Among 11 crystals that contain lanthanum, we seek a formation energy of -0.524 eV/atom, within 0.100 eV/atom. Each trial is one PW91 calculation in SIESTA. Below, volume per atom for each candidate, taken from earlier calculations.

<table>
<tr><th>candidate</th><th>volume per atom (Å³)</th></tr>
<tr><td>LaZrCoAu (Amm2)</td><td>21.5</td></tr>
<tr><td>LaYO3 (R-3c)</td><td>15.7</td></tr>
<tr><td>La2AgAu4Pb (R-3m)</td><td>23.2</td></tr>
<tr><td>SrLaNiO4 (Cmcm)</td><td>13.2</td></tr>
<tr><td>LaScO3 (Pnma)</td><td>13.5</td></tr>
<tr><td>La2GaAgAu4 (R-3m)</td><td>22.2</td></tr>
<tr><td>LaS (rock salt)</td><td>25.8</td></tr>
<tr><td>KLaHf2O6 (P4/mmm)</td><td>14.1</td></tr>
<tr><td>La2HfTiO7 (Imma)</td><td>13.8</td></tr>
<tr><td>Ba2LaTi3O8 (P4/mmm)</td><td>13.6</td></tr>
<tr><td>LaNbCoAu (Amm2)</td><td>21.2</td></tr>
</table>

Earlier results for crystals that contain lanthanum show volume per atom and formation energy mostly rising together: a larger volume per atom, a higher formation energy. The next candidate is chosen accordingly.

The first candidate is Ba2LaTi3O8, with a formation energy of -3.195 eV/atom.

This is too low, so a crystal with a larger volume per atom comes next: La2GaAgAu4, with a volume per atom of 22.2 Å³. It gives -0.568 eV/atom.

Its value matches -0.524 eV/atom within the tolerance, so this is the crystal looked for.